The aim is to find the biaxial strain in the (100) plane at which PbZrO3 (P4mm) has an in-plane stress of 2.53 GPa, to within 0.30 GPa. Calculations use PBE in VASP 6.6.1. Calculations can be done at -1.5, -0.75, +0.75 and +1.5 % only.

The search begins at +0.75 %, which gives 1.47 GPa. The last result is too low, and more stretching needs more tensile stress. The next setting is +1.5 %. It yields 2.74 GPa. The result meets the target of 2.53 GPa within the tolerance. The search ends after two runs.